I am searching 12 crystals that contain vanadium for a maximum zone-centre phonon frequency without LO shift of 436 cm⁻¹, within 20 cm⁻¹, calculating one candidate at a time with PBEsol in the unnamed code. I collected the mean nearest-neighbour distance of the candidates from earlier calculations:

```
candidate	structure	mean nearest-neighbour distance (Å)
TaVMoP3	P3m1	2.418
V2ZnO6	C2	1.733
ZrVWC2	R3m	2.122
Ta2NbVC2	P3m1	2.130
NbVSi	P3m1	2.469
ZrTiVN3	I4mm	2.053
LuYV2O8	I-4	1.822
ScVPb2O6	Amm2	1.949
ZrVB2	P4/mmm	2.275
TiVGe2	P4/mmm	2.516
VCu2	Immm	2.441
YV2InO8	I-4	1.819
```

Earlier results for crystals that contain vanadium show that those with a larger mean nearest-neighbour distance mostly have a lower maximum zone-centre phonon frequency without LO shift. I use this to choose the next candidate. The first candidate is TiVGe2, and its maximum zone-centre phonon frequency without LO shift comes out as 328 cm⁻¹. To bring the value up I chose TaVMoP3, whose mean nearest-neighbour distance of 2.418 Å is smaller. Its result is 433 cm⁻¹. This is within tolerance, so the search ends here after two runs.